Calculations with UPET at the PET-MAD-S 1.6 level were used to find the biaxial strain in its plane for which the mean nearest-neighbour distance of ScTeCl (single layer) lies within 0.002 Å of 2.784 Å. I could run the calculations only at the following settings: 0, +1, +2 and +3 %.

I began at +2 %, which gave 2.772 Å.

The last result was too low, and because stretching a crystal usually moves its atoms apart, the following run used +3 %. It returned 2.783 Å. The target is met at +3 %, with 2.783 Å.